Which biaxial strain in the (111) plane gives W (bcc) the wanted basal-plane product of resistivity and mean free path

r2SCAN calculations in the unnamed plane-wave code are used to find at which biaxial strain in the (111) plane the basal-plane product of resistivity and mean free path of W (bcc) equals 9.126 ×10⁻¹⁶ Ω m², within 0.040 ×10⁻¹⁶ Ω m². The accessible settings are limited to -2, -1, +1 and +2 %, and no intermediate values can be run.

Starting at -2 %, the result is 8.599 ×10⁻¹⁶ Ω m². Because the opening run used the extreme setting and fell short of the target, the remaining options all lie on one side of it. Next in line is -1 %, with a result of 8.796 ×10⁻¹⁶ Ω m².

A straight line through the last two runs reaches the target at about +0.7 %. The nearest available setting is +1 %, which gives 9.122 ×10⁻¹⁶ Ω m². The search is complete, since this value is within the tolerance.